Goal: a formation energy of -0.178 eV/atom ± 0.050 eV/atom for Si3Ge3N8 (R-3m), by varying the share of Si replaced by Sn. Calculations: PBE, GPAW. Runs are possible only at 0, 33.3, 66.7 and 100 %.

Start at 33.3 %, which gives -0.069 eV/atom. Too high, but which way to go is not yet known. At 66.7 %: 0.011 eV/atom. The last step led away from the target. The other side, at 0 %, gives -0.322 eV/atom. Between neighbouring settings 0 % and 33.3 % the result passes -0.178 eV/atom without coming within the tolerance. Best: 33.3 %, -0.069 eV/atom. Interpolated estimate: about 19 %.